### Selecting a crystal with a set effective electron mass from crystals of space group I4/mmm

Task: find which of 8 crystals of space group I4/mmm has an effective electron mass of 0.558 mₑ, within 0.020 mₑ. The effective electron mass is calculated for one candidate at a time with PBE+D4 in CP2K 2026.2.

The following band gaps come from earlier calculations on the candidates.

| candidate | band gap (eV) |
|---|---|
| CsAgO | 1.50 |
| K5Ba2Sb3 | 0.59 |
| KAgO | 1.51 |
| CaO2 | 2.77 |
| K5Sr2Sb3 | 0.52 |
| RbAgO | 1.43 |
| Bi2SeO2 | 0.50 |
| NaAgO | 1.21 |

In earlier results on crystals of space group I4/mmm, band gaps and effective electron masses mostly rise together, a larger band gap going with a larger effective electron mass. The search relies on this.

First, K5Ba2Sb3 is calculated. Its effective electron mass is 0.172 mₑ. Since the value is too low, the next candidate is NaAgO, whose band gap is larger (1.21 eV). Result: 0.536 mₑ. Linear estimate: band gap of about 1.25 eV. Nearest remaining candidate: RbAgO (1.43 eV), giving 0.563 mₑ. This is the crystal being looked for. The search ends after three runs.